We search 10 gallium-doped crystals that contain sulfur for a substitution energy of -0.692 eV within 0.080 eV, computing one candidate at a time with PET-OMat-S in UPET 0.3.1. The table below lists the change in volume per atom of each candidate, taken from earlier calculations.

```
candidate	crystal structure	defect	change in volume (%)
ScAl2InS6	R3	Ga-doped, cell of 40 atoms	0.4
In2CS	R3m	Ga-doped, cell of 52 atoms	-0.8
ZnCu2GeS4	I-4	Ga-doped, cell of 32 atoms	0.1
ZnCu2SiS4	Pmn2_1	Ga-doped, cell of 32 atoms	0.2
MgPbSeS	R3m	Ga-doped, cell of 28 atoms	-1.3
AlInHgSe2S2	C2	Ga-doped, cell of 35 atoms	-1.5
Co3S4	Fd-3m	Ga-doped, cell of 28 atoms	3.3
FeCu2SnS4	Fmm2	Ga-doped, cell of 32 atoms	-1.6
Ti2CuS4	spinel	Ga-doped, cell of 28 atoms	1.4
Zn5SeS4	I-4	Ga-doped, cell of 30 atoms	0.3
```

We pick candidates with a simple rule that holds for gallium-doped crystals that contain sulfur: a larger change in volume per atom usually comes with a higher substitution energy.

The search begins with Ga-doped Zn5SeS4. The calculation yields a substitution energy of 1.065 eV. Since the value exceeds the target, Ga-doped FeCu2SnS4 comes next, with a smaller change in volume per atom of -1.6 %. It gives -0.876 eV. Joining the last two results by a straight line, you expect the target at a change in volume per atom of about -1.4 %. You pick Ga-doped MgPbSeS, at -1.3 %, and get 0.726 eV. A linear estimate from the last two results points to a change in volume per atom near -1.6 %. The closest remaining candidate is Ga-doped AlInHgSe2S2 (-1.5 %), which yields -0.713 eV. That matches the target of -0.692 eV, and the search ends after four runs.